The question is at which thickness of a film with (110) faces the mean nearest-neighbour distance of NbP (I4_1md) reaches 2.444 Å, within 0.002 Å. Calculations with PET-OMAD-S in UPET answer it. The permitted settings are 3.5, 7.1, 10.6 and 14.2 Å. Runs at other settings are not possible.

Starting at 7.1 Å gives a value of 2.454 Å.

This is too high. One run does not show which way to go. A second run at 14.2 Å gives 2.482 Å.

The step led away from the target. The next run is at 3.5 Å. It gives 2.445 Å.

The tolerance is met. The search is complete after three runs.